**Search for the pressure at which Sr2TiSnO6 (I4/m) reaches a target mean nearest-neighbour distance**

The target is a mean nearest-neighbour distance of 2.0830 Å for Sr2TiSnO6 (I4/m), with an accepted deviation of 0.0020 Å. The required pressure is found from a series of PBE calculations in VASP. Calculations can be performed only at 0, 2, 4, 6 and 8 GPa.

The initial setting is 0 GPa, for which the calculation gives 2.1172 Å.

Because pressure usually brings the atoms closer together and the current value is too high, 4 GPa is chosen for the next run. It yields 2.0995 Å.

A linear estimate places the target at about 7.7 GPa. Since 8 GPa is the nearest setting available, the next run is made there, with a result of 2.0837 Å.

The search therefore ends, the target of 2.0830 Å having been reached within the tolerance after three runs.

All runs described above are listed in the table below in the order in which they were carried out.

\begin{tabular}{lr}
\hline
pressure (GPa) & mean nearest-neighbour distance (Å) \\
\hline
0 & 2.1172 \\
4 & 2.0995 \\
8 & 2.0837 \\
\hline
\end{tabular}